My aim in this section is to find the strain along [001] under uniaxial stress at which Ge3SnO8 (P2) attains a volume per atom of 10.016 Å³, to within 0.007 Å³. The calculations were done with rigid-ion Morse, using LAMMPS. Calculations are available only at the following settings: -2, -1, 0, +1 and +2 %.

At 0 %, the starting point, the result is 9.943 Å³. The search has so far produced a value that is too low. As stretching a crystal usually gives it more volume, the setting to try next is +2 %. Its result is 10.019 Å³. With this result inside the tolerance, no further runs are needed. The search took two runs.